## Finding the share of Al replaced by Ga that gives AlAs (zinc blende) a chosen Poisson's ratio

For AlAs (zinc blende), we look for the share of Al replaced by Ga that gives a Poisson's ratio of 0.241, to within 0.001. Each run is a PBE calculation in VASP. Only the settings 0, 25, 50, 75 and 100 % are open to calculation, and no values in between can be tried.

At 25 %, the starting point, the result is 0.247. We are above the target, and one run cannot show the way. A second run, at 0 %, gives 0.253.

A straight line through the last two runs reaches the target at about 50 %. The nearest setting available is 50 %, which gives 0.241. This is within the tolerance, and the search ends here after three runs.

For reference, every run from the steps above is collected in the following table, in the order in which it was made.

```
share replaced (%)  Poisson's ratio
25                            0.247
0                             0.253
50                            0.241
```